Our task concerns WB2 (P6_3/mmc). We look for the biaxial strain in the (10-10) plane at which its density is 12.848 g/cm³, within 0.030 g/cm³. The calculations use LDA and run in SIESTA. Keep in mind that only a few settings are available. They are -2.4, -1.6, -0.8 and 0 %.

Our starting point is 0 %. There the calculation gives 12.766 g/cm³.

The current value is too low. Here the physics helps, since stretching a crystal usually lowers its density. The next setting is therefore −0.8 %. It gives 12.913 g/cm³. Between −0.8 % and 0 % there are no more settings to try. The target of 12.848 g/cm³ sits between their two results. Both results fall outside the tolerance. We report −0.8 % as the closest, with 12.913 g/cm³. A straight line through both results meets the target near −0.45 %.